We seek, among 13 crystals of space group C2/m, a crystal whose density equals 10.6 g/cm³ to within 0.3 g/cm³. Each candidate is computed in turn with PBEsol in the unnamed code.

Each candidate's mean atomic mass, available beforehand, is tabulated below.

```
candidate  mean atomic mass (u)
AlCl3                     33.33
TiO                       31.93
Sr                        87.62
GeAs                      73.78
Bi                       208.98
Na                        22.99
La2Y4O9                   51.83
BaBiO3                    78.86
Mg9Bi2Sb4                 74.92
NbSb2                    112.14
Al3Cu2                    41.61
NaHF2                     15.50
K                         39.10
```

Among crystals of space group C2/m, a higher mean atomic mass has mostly gone with a higher density in earlier results. The choice of candidates follows this trend.

For Mg9Bi2Sb4, the first candidate, the calculated density is 4.7 g/cm³. Next is Bi, whose mean atomic mass of 208.98 u is higher. Its result is 10.7 g/cm³. The result matches the target of 10.6 g/cm³, so this crystal is the one sought.